This search looks for the pressure that brings the lattice parameter b of HfNiSi2 (Pmma) to 3.5617 Å (tolerance 0.0030 Å). Calculations use PBE in VASP 6.6.1. The available settings are limited to 0, 3, 6 and 12 GPa, and the answer must be sought among these.

The first run, at 3 GPa, gives 3.5438 Å.

0 GPa is the next setting to try, since the current value is too low and pressure usually shortens the lattice parameters. It comes out at 3.5629 Å.

Close enough to 3.5617 Å, so we're done.

For the record, interpolation between runs puts exactly 3.5617 Å at about 0.19 GPa.